The aim is to identify which of 10 crystals of space group P-4m2 has an effective electron mass of 0.901 mₑ, within 0.020 mₑ. The effective electron mass is calculated for one candidate at a time with LAK in VASP 6.6.1. The table below lists the band gap of the candidates, as determined in earlier calculations.

```
candidate	band gap (eV)
GaBP2	1.1
Zn2TeSe	1.7
GaAlAs2	1.7
InBN2	1.3
GaInAsP	1.0
LaTaO4	2.6
B2PN	1.1
GaAlSb2	0.8
GaAlP2	2.3
Zn2SeS	2.4
```

Among crystals of space group P-4m2, a larger band gap has mostly been found together with a larger effective electron mass in earlier results, and the search is guided accordingly.

GaInAsP was calculated first and yielded 0.074 mₑ.

To bring the value up, the next pick had a larger band gap. It was LaTaO4, whose band gap was 2.6 eV, and the result was 0.908 mₑ.

The target of 0.901 mₑ is thereby met within the tolerance, and this crystal is identified as the one sought.